A Debye temperature to order: picking from crystals of space group I-4

Among 11 crystals of space group I-4, we look for one whose Debye temperature is 657 K, give or take 10 K, using PET-OMat-S+D3(BJ) in UPET to calculate one candidate after another. Each candidate's volume per atom has been calculated before. The values are as follows.

```
candidate   volume per atom (Å³)
SiGe5N8                   11.106
MgZnSi2As4                22.303
AlGa4As5                  22.919
InPS4                     23.587
ZnAlGaSe4                 23.662
ZnAl2Se4                  23.559
Ga4SeC2S                  16.374
Ga4InAsP4                 21.686
YScGa2N4                  13.653
Al4SeC2S                  15.687
In4SeC2S                  21.365
```

The search is guided by earlier results for crystals of space group I-4, in which a larger volume per atom usually came with a lower Debye temperature. We begin with Al4SeC2S. Its Debye temperature comes out as 601 K. That is too low, so the next candidate should have a smaller volume per atom: YScGa2N4, at 13.653 Å³. It gives 412 K. Here the rule of thumb fails: YScGa2N4 takes the result away from the target. Clearly the volume per atom is not the whole story, and the search goes on. Since the result is too low, the search turns to SiGe5N8, whose volume per atom is smaller at 11.106 Å³. Its result is 664 K. The value lies within the tolerance, which makes this crystal the answer to the search.